## Adjusting pressure to reach a target density in SiGe2Sn (Pmm2)

This search looks for the pressure that brings the density of SiGe2Sn (Pmm2) to 4.775 g/cm³ within 0.020 g/cm³. All runs use PBE in VASP 6.6.1. We can run the calculations at 0, 1, 2, 3 and 4 GPa, and at no other settings.

Starting at 0 GPa, the calculation gives 4.690 g/cm³.

The value so far is too low. Because pressure raises the density, the next run uses 1 GPa, which gives 4.775 g/cm³.

That is close enough to 4.775 g/cm³, and the search stops after two runs.